The search is for one of 11 crystals of four elements with a band gap of 0.704 eV, give or take 0.090 eV. Each candidate is calculated in turn with TPSS in VASP 6.6.1. The atomic positions and cell shapes come from an earlier relaxation with LDA. To guide the search, the mean atomic mass of each candidate is listed below:

| candidate | structure | mean atomic mass (u) |
|---|---|---|
| Cd4SnTe2S3 | I4mm | 91.97 |
| ZrNbSiGe | Pmm2 | 71.21 |
| Mg2CdHg2Te5 | I-4m2 | 120.02 |
| GaIn2AsP2 | P3m1 | 72.71 |
| La2GaInO6 | R-3 | 55.84 |
| Ba2SrTi3O9 | P-3m1 | 43.32 |
| Al2Ga2InAs5 | Imm2 | 68.28 |
| Sr2TiMnO6 | Fm-3m | 37.40 |
| Y6GaPbB2 | P4/mmm | 83.20 |
| WSiGeO6 | P2 | 42.28 |
| Hf2GeSnO8 | Immm | 56.36 |

Earlier results for crystals of four elements offer a useful guide: those with a higher mean atomic mass mostly have a smaller band gap.

Our first calculation, for Hf2GeSnO8, gives 2.342 eV. That is too high, so the next pick has a higher mean atomic mass: Y6GaPbB2, at 83.20 u. It gives 0.000 eV. A linear estimate from the last two results points to a mean atomic mass near 75.13 u. Of those still untested, GaIn2AsP2 is closest at 72.71 u, and it comes out at 0.704 eV. That settles it: this crystal is the one we were after.